Here we search for one setting. What strain along [001] under uniaxial stress brings the uniaxial stress of HfTiNb2O8 (Cmm2) to 4.03 GPa? We accept any result within 0.90 GPa. The runs use VASP with PBEsol. Keep in mind that we cannot pick any setting we like. Runs exist for -3, -1.5, +1.5 and +3 % and nothing else.

Run one, at +3 %, gives 9.65 GPa.

So far the value is too high. Since more stretching needs more tensile stress, the search moves to +1.5 %. That run gives 4.22 GPa.

The result lies within the tolerance. The search is over after two runs.